### InPdSn2 (P-3m1): the biaxial strain in the (10-10) plane that gives a chosen volume per atom

At which biaxial strain in the (10-10) plane does the volume per atom of InPdSn2 (P-3m1) come to 25.06 Å³? The tolerance is 0.04 Å³. Runs are done with PET-OMat-S in UPET 0.3.1. Calculations can be done for -2.4, -1.2, 0, +1.2 and +2.4 % and for no other settings.

First setting 0 %. The value comes out as 24.91 Å³. Current value: too low. Since stretching a crystal usually gives it more volume, the search moves toward +2.4 %. The run at +2.4 % gives 25.31 Å³. The last two points on a straight line give about +0.9 % for the target. The run goes to +1.2 %, the nearest option, and gives 25.09 Å³. This is within the tolerance. The search ends here.